Search over pressure for a chosen lattice parameter a of Ti2SiGe (Pmmm)

This search sought the pressure giving Ti2SiGe (Pmmm) a lattice parameter a of 3.58 Å, within 0.01 Å. All runs used PET-MAD-S 1.6 with UPET. Runs were possible only at 0, 5, 10 and 20 GPa.

At 5 GPa, the first run gave 3.60 Å. It is known that pressure usually shortens the lattice parameters. Because the current value was too high, 20 GPa was chosen next. It gave 3.52 Å. The last two results, joined by a straight line, pointed to about 8.8 GPa. The nearest setting was 10 GPa, which gave 3.57 Å. This was within the tolerance, and the search for 3.58 Å ended after three runs.